**Finding the right biaxial strain in the (0001) plane for a target band gap of SnO2 (P6_3mc)**

At what biaxial strain in the (0001) plane is the band gap of SnO2 (P6_3mc) equal to 0.4 eV, within 0.1 eV? We settle this with LDA (VWN) calculations in FLEUR. Before these calculations, the crystal structures were relaxed with a different method, PBE+D3(BJ). Keep in mind that the runs are limited to 0, +1.5, +3 and +4.5 %.

Our first calculation is at 0 %, and it gives 1.5 eV. We started at the edge of the range and landed too high. From here the search can only go one way, so we try +3 %. This gives 0.8 eV. Drawing a straight line through the last two results, we expect the target at about +4.7 %. At +4.5 %, the nearest setting we can use, the result is 0.4 eV. This lands close enough to 0.4 eV, and we stop.